Ta5W3 (Im-3m): finding the share of Ta replaced by Ag that gives the wanted density

At which share of Ta replaced by Ag does the density of Ta5W3 (Im-3m) reach 13.5 g/cm³, within 0.2 g/cm³? I answered this with PET-OMat-S calculations in UPET 0.3.1. I have 0, 60, 80 and 100 % to choose from when setting up runs, and nothing in between.

Starting at 0 %, I get 17.4 g/cm³.

Since the starting setting was already an extreme one and the result was too high, I could only move in one direction. The next run, with 80 %, gives 14.3 g/cm³.

Still short of the target in the same direction. At 100 % the result is 13.4 g/cm³.

This meets the target of 13.5 g/cm³ within the tolerance, and I stopped after three runs.

For exactly 13.5 g/cm³, interpolation between the runs gives about 97.8 %.